The target is a bulk modulus of 93.8 GPa for AlN (wurtzite), with a tolerance of 2.0 GPa. We vary the share of N replaced by P and calculate each setting with PBEsol in VASP 6.6.1. We can run the calculation at 0, 16.7, 66.7, 83.3 and 100 %, and at no other setting.

At 0 %, the first calculation gives 202.2 GPa. Because the first run already sat at the end of the range and came out too high, every remaining setting lies on one side of it. We therefore continued with 16.7 % and obtained 172.2 GPa. A straight line through the last two runs reaches the target at about 60 %. The nearest available setting is 66.7 %, which gives 114.4 GPa. Drawing a straight line through the last two results, we expect the target at about 85 %. The nearest setting we can use is 83.3 %, and it gives 98.6 GPa. We moved in the right direction, but not far enough. The next run is at 100 %, further on, and gives 86.9 GPa. No setting reaches the target of 93.8 GPa within the tolerance. The neighbouring settings 83.3 % and 100 % give results on either side of it, but neither is close enough. The closest is 83.3 %, with 98.6 GPa. A straight line between the two results reaches the target at about 90 %.